## Adjusting pressure to reach a set change in volume per atom for Ni2BrN (P3m1)

At which pressure does the change in volume per atom of Ni2BrN (P3m1) reach -6.58 %, within 0.50 %? This is answered with PET-MAD-S 1.6 calculations in UPET 0.3.1. Calculations can be carried out only at the following settings: 5, 10, 15 and 20 GPa.

The first run, at 10 GPa, gives -9.89 %. To find the direction, a second run is made at 20 GPa, because the first value is too low. The result is -15.29 %. From a linear estimate through the last two runs, the target lies near 3.9 GPa. The run at 5 GPa, the closest available, gives -6.26 %. This meets the target of -6.58 % within the tolerance, and no further runs are needed after three runs.